### Finding the share of Se replaced by S that gives Ga2Se5 (C2/m) a target mean nearest-neighbour distance

For Ga2Se5 (C2/m), find the share of Se replaced by S that gives a mean nearest-neighbour distance of 2.42 Å, to within 0.01 Å. You compute each setting with r2SCAN+D3(BJ) in the unnamed plane-wave code. You can run the calculation only at 0, 40, 60, 80 and 100 %.

The first run, at 60 %, gives 2.36 Å. Too low, and with only one point you cannot tell the direction. The next run, at 80 %, gives 2.29 Å.

From a linear estimate, the target lies at about 43 %. You run the nearest setting, 40 %, which gives 2.38 Å. Still short of the target, you push on to 0 %. The result is 2.42 Å. That meets the target within the tolerance. The search ends here, after four runs.